At what pressure is the volume per atom of BaSrZr2O6 (P4/mmm) equal to 14.47 Å³, within 0.03 Å³? rSCAN calculations in VASP give the answer. Runs are possible only at the following settings: 0, 1.5, 3, 4.5 and 6 GPa.

First run: 0 GPa, result 14.53 Å³. The value so far is too high. Since pressure lowers the volume per atom, the next setting is 1.5 GPa. It gives 14.40 Å³. Between 0 GPa and 1.5 GPa the result crosses 14.47 Å³, yet neither setting lands within the tolerance. No setting in between is available. The nearest result is 14.53 Å³, from 0 GPa. Interpolating linearly gives about 0.7 GPa.